# Matching a wanted transverse speed of sound within crystals with the cubic perovskite structure

Question: which of 12 crystals with the cubic perovskite structure has a transverse speed of sound of 1.95 km/s, within 0.09 km/s? The transverse speed of sound is calculated one candidate at a time with MACE-MPA-0 in MACE. Earlier calculations give the volume per atom of each candidate:

```
candidate	volume per atom (Å³)
CsSbO3	14.701
GdGaO3	11.469
KMnF3	15.643
CaGeO3	10.862
BaSnO3	14.650
AlBiO3	11.032
SrNbO3	13.571
BaTiSe3	25.912
ZrGeO3	14.349
CsMnF3	17.132
ScInO3	13.722
KNbO3	13.354
```

Among crystals with the cubic perovskite structure, a larger volume per atom has mostly gone with a lower transverse speed of sound in earlier results. The search uses this to pick candidates. The first candidate is CsMnF3. Its transverse speed of sound comes out as 2.55 km/s. Too high, so a crystal with a larger volume per atom is next: BaTiSe3 (volume per atom 25.912 Å³). It gives 1.98 km/s. That is within the tolerance around the target of 1.95 km/s, so this crystal is the answer. The search took two runs.